# Finding the strain along [100] under uniaxial stress that gives Ni2Pt2Si3Ge (Pm) a chosen volume per atom

This search concerns Ni2Pt2Si3Ge (Pm). We want its volume per atom to come to 14.034 Å³, within 0.005 Å³, by choosing the strain along [100] under uniaxial stress. Each setting is calculated with PET-OMat-S in UPET 0.3.1. Only a fixed set of settings is available. These are -2, -1, 0, +1 and +2 %.

The first run is at 0 %. It gives 14.062 Å³. The result so far is too high. We know that stretching a crystal usually gives it more volume. So the next run uses -2 %. It gives 14.008 Å³.

Draw a straight line through the last two results. It meets the target near -1.0 %. The closest setting we can use is -1 %, which gives 14.035 Å³. This value is close enough to the target. No further runs are needed.